Finding the biaxial strain in the (0001) plane that gives LiBiO3 (R-3c) a chosen band gap

The aim here is a band gap of 1.73 eV for LiBiO3 (R-3c), to within 0.01 eV, by adjusting the biaxial strain in the (0001) plane. Each trial is a calculation with HSE06@PBE in GPAW. These calculations start from structures that had already been relaxed, using PBEsol rather than the method applied here. The calculations can only be carried out at a fixed set of settings, namely -3, -2, -1 and 0 %.

We begin at 0 %, which gives 1.69 eV.

The first run already used a setting at one end of the available range, and its result came out too low. That leaves only settings on one side to try, so the next run uses -1 %. It gives 1.75 eV.

Here the search comes up empty. The results for -1 % and 0 % lie on either side of 1.73 eV, and there is no setting between them to try. Neither is within the tolerance, though -1 % is the closer one, with 1.75 eV. Joining the two results with a straight line gives an estimate of about -0.7 %.